Which of 11 crystals that contain manganese has a maximum lasting d-shell moment of 1.827 μB, within 0.100 μB? The maximum lasting d-shell moment is calculated with PBEsol+DMFT in w2dynamics 1.1.5 on the bands of Quantum ESPRESSO 7.5, one candidate at a time. These calculations start from structures relaxed with PBEsol. DMFT describes the paramagnet at 600 K.

The following table shows the maximum instantaneous d-shell moment of each candidate. These values come from earlier calculations.

```
candidate   structure  max. instantaneous moment of a d shell (μB)
MnNi7            Cmmm                                        3.582
MnAl        CsCl type                                        2.573
MnN            I4/mmm                                        3.540
MnFeIr6        P4/mmm                                        2.349
SrMnBi2        I4/mmm                                        4.696
Mn2AlCo         F-43m                                        2.846
MnPd5            Cmmm                                        4.174
Mn2C           I4/mcm                                        2.000
Mn2AlCo4Ge     P4/nmm                                        3.528
MnNi6Sn        P4/mmm                                        3.569
MnAu2Sn       Heusler                                        3.876
```

The choice of candidates draws on a trend seen in crystals that contain manganese. There, a larger maximum instantaneous d-shell moment mostly goes with a larger maximum lasting d-shell moment. First up is Mn2AlCo, with a result of 2.379 μB. The result is too high. The next pick is MnAl, with a smaller maximum instantaneous d-shell moment of 2.573 μB. It returns 1.969 μB. A straight line through the last two results puts the target at a maximum instantaneous d-shell moment of about 2.478 μB. Of the candidates left, MnFeIr6 comes nearest, at 2.349 μB. It gives 1.090 μB. What the search needed was a crystal with a maximum instantaneous d-shell moment between 2.349 μB and 2.573 μB. Both the results so far and the rule guiding the search point to that range. Among the candidates not yet tried, none lies inside it. MnAl came nearest, with 1.969 μB.